The question is which biaxial strain in the (0001) plane gives Si3Ge2Sn (P3m1) a density of 4.36 g/cm³, allowing a deviation of 0.01 g/cm³. I answer it with CP2K 2026.2, at the LDA level. For this question I am restricted to runs at -0.5, 0, +0.5 and +1 %.

The run at 0 % comes first and gives 4.32 g/cm³. With the value too low at this point, I use the fact that stretching a crystal usually lowers its density. Accordingly I run -0.5 % next, which gives 4.36 g/cm³. With this value inside the tolerance, the search is complete after two runs.